Finding the share of Pb replaced by Cd that gives PbS (rock salt) a desired mean nearest-neighbour distance

Calculations with PBEsol in the unnamed code are used to determine the share of Pb replaced by Cd at which PbS (rock salt) reaches a mean nearest-neighbour distance of 2.950 Å, allowing a deviation of 0.010 Å. Calculations are available only at 0, 25, 50, 75 and 100 %, so the answer can be given only in terms of these settings.

The search begins at 50 %, where the calculation yields 2.831 Å. Since the result is too low and the direction of change is not yet known, a second run is carried out at 100 %, which yields 2.699 Å. A straight line through the last two runs reaches the target at about 5 %. The nearest available setting is 0 %, which gives 2.952 Å. Since this agrees with the target of 2.950 Å within the tolerance, no further runs are needed.